A sequence of runs with PBEsol in CP2K is carried out to identify the pressure at which the volume per atom of HfSiO4 (P-3m1) equals 21.83 Å³ within 0.02 Å³. The settings considered here are restricted to 0, 0.5, 1 and 2 GPa.

A first calculation at 0 GPa gives 22.29 Å³. It is known that pressure lowers the volume per atom. With the current value too high, the calculation was therefore repeated at 1 GPa, which yielded 22.06 Å³. From a straight line through the two most recent results, the target is expected at about 2.00 GPa. The run is made at 2 GPa, the nearest available setting, and gives 21.84 Å³. With this value, the target of 21.83 Å³ is met within the tolerance, so the search was ended after three runs.